The aim is to find, among 10 point defects in crystals that contain titanium, one with a defect formation energy of 1.13 eV within 0.20 eV. Candidates are calculated one by one using r2SCAN in VASP. The candidates and their maximum shift of a host atom, as found in earlier calculations, are as follows.

| candidate | crystal structure | defect | max. shift of a host atom (Å) |
|---|---|---|---|
| TiTaAl6 | Cmmm | Ti vacancy, cell of 31 atoms | 0.114 |
| HfTiSi2O8 | P3 | O vacancy (site 3 of 4), cell of 35 atoms | 0.307 |
| TiBe12 | I4/mmm | Ti vacancy, cell of 51 atoms | 0.048 |
| TiTaNbC3 | I4mm | Ti-on-Nb antisite, cell of 30 atoms | 0.029 |
| ZrTi2N3 | I4/mmm | Ti-on-Zr antisite, cell of 30 atoms | 0.061 |
| ZrHfTi2Si8 | Pm | Ti vacancy (site 2 of 2), cell of 23 atoms | 0.135 |
| TiSi | Cmmm | Si vacancy, cell of 31 atoms | 0.054 |
| Ti4AlAsC2 | P-6m2 | Al-on-As antisite, cell of 32 atoms | 0.081 |
| TiWSi4 | F222 | W vacancy, cell of 35 atoms | 0.202 |
| Ti3MoSi4 | Pm | Ti-on-Mo antisite, cell of 32 atoms | 0.036 |

Earlier results for point defects in crystals that contain titanium show that those with a larger maximum shift of a host atom mostly have a higher defect formation energy, and this guides the choice of the next candidate.

1. For the first candidate, the Ti-on-Zr antisite in ZrTi2N3, the result is -0.10 eV.
2. Since the value is too low, the Ti vacancy in TiTaAl6 is tried next because of its larger maximum shift of a host atom of 0.114 Å. Its result is 2.45 eV.
3. Drawing a straight line through the two most recent results points to a maximum shift of a host atom near 0.087 Å. We therefore try the Al-on-As antisite in Ti4AlAsC2 (0.081 Å) and obtain 1.20 eV.

The value is close enough to 1.13 eV, so this is the crystal required.